At which strain along [11-20] under uniaxial stress does the density of La2YAl3O9 (P-3m1) come to 6.24 g/cm³, within 0.01 g/cm³? Calculations with r2SCAN in VASP 6.6.1 give the answer. Keep in mind that runs exist for -0.8, 0, +0.8 and +1.6 % only.

The search begins with a run at +1.6 %. The result is 6.15 g/cm³. We know that stretching a crystal usually lowers its density. With the value too low, the next run uses +0.8 % and gives 6.18 g/cm³.

From a linear estimate based on the last two runs, the target should lie at about −0.80 %. Running at −0.8 %, the closest available setting, gives 6.23 g/cm³. This meets the target within the tolerance. In total the search took three runs.